We searched 12 crystals that contain hafnium for a density of 13.2 g/cm³ (within 0.3 g/cm³). The density of each candidate was computed in turn with SevenNet-0 in SevenNet 0.13.0.

We start from the mean atomic mass, known in advance for all candidates:

| candidate | mean atomic mass (u) |
|---|---|
| HfNbSnPbO6 (F-43m) | 69.3 |
| HfTiO4 (P-3m1) | 48.4 |
| Hf2Pd (I4/mmm) | 154.5 |
| HfVO4 (P-4m2) | 48.9 |
| Zr4HfC2N3 (I4/mmm) | 60.9 |
| Zr2HfTiSe8 (P-4m2) | 86.7 |
| ZrHfTiO6 (P3m1) | 46.0 |
| HfSe2 (P2_1/c) | 112.1 |
| Hf3Au4 (R-3) | 189.0 |
| Zr2HfCN2 (P-3m1) | 66.8 |
| Ca2ZrHfO6 (I4/m) | 44.6 |
| Hf3TiC3N (R3m) | 79.2 |

Earlier work on crystals that contain hafnium shows that their mean atomic mass and density mostly rise together: a higher mean atomic mass tends to mean a higher density. This informs our choice. Calculating Zr2HfCN2 first, we find a density of 9.0 g/cm³. Being below the target, this calls for a candidate with a higher mean atomic mass. HfSe2, at 112.1 u, gives 8.0 g/cm³. The rule of thumb fails for HfSe2, whose result moved away from the target. The mean atomic mass is clearly not all that counts, but we keep going. Being below the target, this calls for a candidate with a higher mean atomic mass. Hf3Au4, at 189.0 u, gives 16.2 g/cm³. A linear estimate from the two latest results points to a mean atomic mass around 160.9 u, and Hf2Pd (154.5 u) is the nearest candidate still left. It gives 13.1 g/cm³. This is within the tolerance of the target value, so this crystal is the one we were looking for, found after four runs.